Search over pressure for the bulk modulus of Hf (hcp)

Task: find the pressure at which the bulk modulus of Hf (hcp) reaches 120.4 GPa, within 1.0 GPa. Calculations with PBEsol in VASP. Runs are available only at 0, 1.5, 3, 4.5 and 6 GPa.

Start at 0 GPa. Result: 114.9 GPa. Result of the first run is below the target. That run already sat at the limit of the range, so the search can only move one way. 1.5 GPa gives 120.0 GPa. This is within the tolerance around the target of 120.4 GPa, so the search ends here after two runs.